## On finding a specified density among crystals that contain tellurium

This section searches 15 crystals that contain tellurium for a density of 6.65 g/cm³ within 0.20 g/cm³, calculating one candidate at a time with optB88-vdW in SIESTA. The following table lists the candidates together with the mean atomic mass of each, already known.

```
candidate,mean atomic mass (u)
Ni2TeS (Cm),69
SrTe (rock salt),108
MnBi2Te4 (R-3m),140
MgCdTe2 (R3m),98
MoTeS (R3m),85
Cd2TeSe (R3m),108
Re2W2Te7Se (Pm),143
Pt2Te2SeS (P3m1),126
MgCdTe2 (P3m1),98
ScSbTe2Se (R3m),100
NbMoTeSe3 (P3m1),92
In2CuAsTe2 (I-4m2),104
Bi4Te3Se2S (Pm),141
Au2PTe3I2 (Pm),133
TiTeSe (P-6m2),85
```

Within crystals that contain tellurium, those with a higher mean atomic mass have in earlier results mostly shown a higher density. The next candidate is chosen with this in mind. The search begins with Au2PTe3I2. Its density is 7.42 g/cm³. The value lies above the target. Choosing a lower mean atomic mass, the next candidate is Pt2Te2SeS at 126 u, giving 9.16 g/cm³. The rule of thumb fails for Pt2Te2SeS, whose result moved away from the target. Factors other than the mean atomic mass evidently contribute, and further candidates are examined. Since the value is too high, the search moves to a lower mean atomic mass and takes MoTeS (85 u), which yields 6.45 g/cm³. With this result the search among the crystals is complete, after three runs.